# Finding the biaxial strain in the (001) plane that gives C (diamond) a chosen isotopically pure lattice thermal conductivity at 300 K

At which biaxial strain in the (001) plane does the isotopically pure lattice thermal conductivity at 300 K of C (diamond) equal 3705.57 W/(m K), within 50.00 W/(m K)? Calculations with PBEsol in GPAW 26.7.0 settle it. Settings are fixed in advance. They are -2, -1, 0, +1 and +2 %, and runs are possible at these only.

A first calculation at 0 % gives 3220.58 W/(m K).

The value is too low. With only one run, the right direction is unclear. The second run, at -2 %, gives 3688.80 W/(m K).

That is close enough to 3705.57 W/(m K). No further runs are needed.